**Search over pressure for a target Grüneisen parameter of Ti (P6/mmm)**

This search looked for the pressure that brought the Grüneisen parameter of Ti (P6/mmm) to 1.187, within 0.010, using PBEsol calculations in VASP. Only 0, 3, 6 and 12 GPa were available as settings for the runs.

The starting point was 0 GPa, where the value came out as 1.248. The value from the first run, made at the edge of the available settings, was too high. This left settings on one side only. 6 GPa came next and gave 1.121. From the last two runs, a linear estimate placed the target near 2.9 GPa. The closest setting that could be used was 3 GPa, where the value was 1.181. The result matched the target of 1.187 within the tolerance, and no further runs were made.